The task is to find the share of In replaced by Al that puts the mean nearest-neighbour distance of InN (zinc blende) at 2.02 Å, with a tolerance of 0.01 Å. We calculate with SevenNet-l3i5, using SevenNet. The available settings are 0, 25, 50, 75 and 100 %. There are no runs at any other setting.

Starting point: 50 %, which gives 1.99 Å. Too low, and one run alone gives no direction. At 75 % the result is 1.95 Å. A straight line through the last two runs reaches the target at about 31 %. The nearest available setting is 25 %, which gives 2.02 Å. That meets the target of 2.02 Å within the tolerance, which ends the search.